Question: which of 10 bromine-doped crystals has a change in volume per atom of 2.72 %, within 0.30 %? The change in volume per atom is calculated with r2SCAN in the unnamed plane-wave code, one candidate at a time. Earlier calculations give the following values of the distance to the site's neighbours for the candidates.

| candidate | crystal structure | defect | mean distance to neighbours (Å) |
|---|---|---|---|
| SnO2 | Pbcn | Br-doped, cell of 24 atoms | 2.517 |
| CdSe | rock salt | Br-doped, cell of 32 atoms | 2.965 |
| BaTiO3 | R3m | Br-doped, cell of 35 atoms | 2.487 |
| CaO | rock salt | Br-doped, cell of 32 atoms | 2.662 |
| AlN | wurtzite | Br-doped, cell of 72 atoms | 2.453 |
| LiNbO3 | R3c | Br-doped, cell of 40 atoms | 2.529 |
| Fe2O3 | R-3c | Br-doped, cell of 40 atoms | 2.287 |
| Cu2AgPS4 | Pmn2_1 | Br-doped, cell of 32 atoms | 2.647 |
| BaZrO3 | cubic perovskite | Br-doped, cell of 40 atoms | 2.519 |
| Si | diamond | Br-doped, cell of 54 atoms | 2.696 |

Among bromine-doped crystals, a larger distance to the site's neighbours mostly goes with a smaller change in volume per atom, according to earlier results. The choice of the next candidate follows this trend. Starting with Br-doped SnO2 gives 8.43 %. The result is too high. Br-doped Si, with a larger distance to the site's neighbours of 2.696 Å, follows and gives 0.80 %. From the last two results, a linear estimate places the target at a distance to the site's neighbours of about 2.651 Å. The candidate nearest to this is Br-doped Cu2AgPS4, with a distance to the site's neighbours of 2.647 Å. It gives 2.85 %. This meets the target within the tolerance, and the search among the crystals ends here.